Which of 15 films that contain fluorine has an ionisation energy of 7.695 eV, within 0.100 eV? The ionisation energy is calculated for one candidate at a time with PBEsol in VASP. Earlier calculations provide the band gap for all candidates, shown in the table.

```
candidate        crystal structure                    film  band gap (eV)
ZnCdF4(010)                   Cmmm                  14.0 Å            2.6
CsBiBrF5(11-20)                  –  8 Å, Br at the surface            1.9
YOF(0001)                     R-3m                  12.5 Å            4.6
LiAuF6(10-10)                  R-3                   4.3 Å            0.4
MgZnNF(11-20)                P-6m2                   3.5 Å            2.4
SrF2(111)                 fluorite                   6.7 Å            6.4
MnZnCl2F2(100)                Cmmm                  10.2 Å            0.8
K2SiF6(110)                  Fm-3m                   8.6 Å            6.9
NaF(110)                 rock salt                   6.6 Å            4.9
MgF2(100)                   rutile                   9.3 Å            6.5
KF(001)                  rock salt                   5.3 Å            5.2
CaLiAlF6(11-20)               P312                   5.0 Å            6.2
BaSrI2F2(010)               P2_1/m                   9.1 Å            4.2
Cs2SnF6(11-20)               P-3m1                   9.4 Å            5.2
SrCaF4(11-20)                 R-3m                   7.9 Å            5.7
```

For films that contain fluorine, earlier results suggest that the ionisation energy is mostly higher where the band gap is larger. The choice of candidates follows this trend.

1. The search starts with ZnCdF4(010), whose ionisation energy comes out as 8.094 eV.
2. That is too high, so a crystal with a smaller band gap comes next: CsBiBrF5(11-20), whose band gap is 1.9 eV. It gives 7.691 eV.

That matches the target of 7.695 eV, and the search stops with this crystal.